# Which biaxial strain in the (001) plane brings the volume per atom of TaWSiC (C2/m) to a set value

At which biaxial strain in the (001) plane does TaWSiC (C2/m) have a volume per atom of 13.04 Å³, within 0.03 Å³? To find out, we run SCAN calculations in VASP at several settings. Here the available settings are -1.2, 0, +1.2 and +2.4 %, and results exist for no others.

At -1.2 %, the first run gives a value of 12.62 Å³.

The result up to now is too low. It is known that stretching a crystal usually gives it more volume, so the setting should be changed in that sense, and we therefore try +1.2 %, obtaining 13.04 Å³.

Since this lies within the tolerance of the target value, we stop here, having made two runs in total.